Here is our question. Which of 10 crystals that contain niobium has a volume per atom of 13.792 Å³, within 0.600 Å³? We calculate the volume per atom for one candidate at a time, using PBEsol in CP2K.

Before starting, look at the mean atomic mass. The table gives it for all candidates.

| candidate | structure | mean atomic mass (u) |
|---|---|---|
| TaNbMo2C2 | P3m1 | 82 |
| Nb2W3 | Fmmm | 147 |
| NbBiSe4 | Cmmm | 103 |
| TaNb4VC2N4 | Cm | 57 |
| TaNbCr2C2 | P3m1 | 67 |
| ScNbPb4 | I422 | 161 |
| NaNbO2 | P6_3/mmc | 37 |
| TiNb7N8 | Pmmm | 51 |
| Nb3Mo5 | C2/m | 95 |
| LaLuTaNbO8 | P2 | 60 |

We can use earlier results for crystals that contain niobium. In these, a higher mean atomic mass usually comes with a larger volume per atom. So the mean atomic mass helps us choose.

The first candidate is TaNb4VC2N4. Its volume per atom comes out as 10.513 Å³. This result is too low. So we pick a crystal with a higher mean atomic mass. We choose TaNbCr2C2, whose mean atomic mass is 67 u. It gives 11.627 Å³. By a straight line through the last two points, the target lies near 86 u in mean atomic mass. TaNbMo2C2 (82 u) is nearest and gives 12.965 Å³. A straight line through the last two results puts the target at a mean atomic mass of about 91 u. Of the remaining candidates, Nb3Mo5 comes nearest (95 u), and it gives 16.206 Å³. This search ends without finding the wanted crystal. The results so far narrow the mean atomic mass down to a range. The search rule narrows it in the same way. That range runs from 82 u to 95 u. No untried candidate has a mean atomic mass inside it. The closest we came was TaNbMo2C2, at 12.965 Å³.